# Selecting a crystal by maximum zone-centre phonon frequency without LO shift from crystals of space group Pm

Among 12 crystals of space group Pm, which one reaches a maximum zone-centre phonon frequency without LO shift of 277.10 cm⁻¹ within 10.00 cm⁻¹? MACE-MPA-0 calculations in MACE test one candidate at a time. For each candidate, the mean atomic mass is already available:

| candidate | mean atomic mass (u) |
|---|---|
| Si5Ge5C2 | 43.97 |
| CoCuSiGe | 55.80 |
| Fe3Ni3AsP2 | 53.39 |
| MnFe2PtB4 | 50.62 |
| Nb3Ir4WSi4 | 111.98 |
| Co2PdIrSi4 | 66.11 |
| NiCu3Ag2Sn2 | 87.81 |
| ZrPd3Si2Ge2 | 76.49 |
| TiCdH2O4 | 28.29 |
| Ni3Pd2PtSi3 | 74.25 |
| Fe2PtRhB4 | 56.62 |
| MgZn2CuO4 | 35.33 |

Earlier results for crystals of space group Pm show that those with a higher mean atomic mass mostly have a lower maximum zone-centre phonon frequency without LO shift. This guides the choice among the candidates. First comes Fe2PtRhB4. Its maximum zone-centre phonon frequency without LO shift is 611.87 cm⁻¹. The value is too high. With a higher mean atomic mass of 66.11 u, Co2PdIrSi4 is next and gives 383.65 cm⁻¹. A straight line through the last two results puts the target at a mean atomic mass of about 70.54 u. Of the crystals left, Ni3Pd2PtSi3 comes nearest (74.25 u) and gives 403.21 cm⁻¹. For Ni3Pd2PtSi3, the result moved the wrong way. The mean atomic mass is therefore not the only guide. To lower the result, a crystal with a higher mean atomic mass is taken: ZrPd3Si2Ge2 (76.49 u). Its result is 276.05 cm⁻¹. Its result meets the target of 277.10 cm⁻¹ within the tolerance, and the search among the crystals ends.